I look for a density of states near the Fermi level of 0.70 states/eV per atom, within 0.02 states/eV per atom, among 12 crystals that contain tantalum. The calculations are done with r2SCAN in VASP, one crystal at a time. These values rest on structures that had already been relaxed, using PBEsol rather than the present method.

Each candidate comes with a known mean atomic mass, given in this table.

\begin{tabular}{lrr}
\hline
candidate & structure & mean atomic mass (u) \\
\hline
Ta6CN2 & P312 & 125.1 \\
TaNbMo4 & F-43m & 109.6 \\
TaW & Cmmm & 182.4 \\
Ta3WC4 & R-3m & 96.8 \\
Sc2Ta2Al3 & P6/mmm & 76.1 \\
Ta3Cd2 & P4/mbm & 153.5 \\
TaCoNiRu & Pmmm & 99.9 \\
TaPb2BiO6 & P4/mmm & 90.0 \\
HfTaCN & R3m & 96.4 \\
TaCuS3 & Amm2 & 68.1 \\
ZrTaC2 & P4/mmm & 74.0 \\
TaCuSe3 & Amm2 & 96.3 \\
\hline
\end{tabular}

I rely on a pattern seen earlier for crystals that contain tantalum: those with a higher mean atomic mass mostly show a higher density of states near the Fermi level. The first candidate is Sc2Ta2Al3. It gives 0.54 states/eV per atom. The result is too low. The next candidate should have a higher mean atomic mass, so I take HfTaCN, with 96.4 u, and obtain 0.28 states/eV per atom. The result for HfTaCN moved away from the target, against the rule of thumb, so the mean atomic mass is not all that matters. I carry on with the search. Since the value lies below the target, I choose a crystal with a higher mean atomic mass. This is Ta3Cd2 (153.5 u), which gives 0.69 states/eV per atom. This is near enough to 0.70 states/eV per atom, and I take this crystal as the one sought.